We ask at which share of Ge replaced by Si the formation energy of HfMn3Fe3Ge6 (P2) reaches -0.43 eV/atom within 0.01 eV/atom, and answer this with PET-OMat-S calculations in UPET. We compute this quantity only at 0, 16.7, 66.7, 83.3 and 100 %.

The first run, at 16.7 %, gives -0.29 eV/atom. This is too high, and a single run does not show which way to go, so we add a second run at 66.7 %, which gives -0.42 eV/atom. This result lies within the tolerance, and the search ends.